Among 12 films with (001) faces that contain oxygen, the one with an electron affinity of 5.22 eV, within 0.10 eV, is sought. Candidates are calculated one after another with PBEsol, using VASP. Values of band gap from earlier calculations are available for all candidates and are given below.

```
candidate        crystal structure                     film  band gap (eV)
BaSnPbO4(001)                    –  13 Å, Pb at the surface           2.34
GeO2(001)                        –   7 Å, Ge at the surface           0.59
Mg2ZnO3(001)                I4/mmm                   12.7 Å           2.18
ZrHfO4(001)                   P2_1                   10.5 Å           2.34
HfSnO4(001)                 P2_1/c                   10.7 Å           2.37
MgSnO3(001)                   C2/m                    6.0 Å           2.14
Al2Ga2SiO8(001)               C2/m                    7.5 Å           1.56
Al2Ga2GeO8(001)               C2/m                   15.2 Å           1.45
NbInO4(001)                   P2/c                    5.1 Å           2.58
TaNO(001)                   P2_1/c                    5.1 Å           1.92
ZnO(001)                 rock salt                   14.9 Å           0.76
LaBiO4(001)                      –   10 Å, O at the surface           0.62
```

Previous results for films with (001) faces that contain oxygen show band gap and electron affinity varying in opposite directions in most cases, those with a larger band gap having a smaller electron affinity. This was used to direct the search.

BaSnPbO4(001) is calculated first and gives 2.83 eV. This result is too low, so a crystal with a smaller band gap is taken next: ZnO(001), with 0.76 eV. It gives 4.39 eV. The value falls short of the target. The next candidate therefore has a smaller band gap: GeO2(001), at 0.59 eV, which gives 6.44 eV. The straight line through the two latest results indicates a band gap of about 0.69 eV. Among those left, LaBiO4(001), at 0.62 eV, is nearest. It yields 5.19 eV. This crystal is therefore the one sought.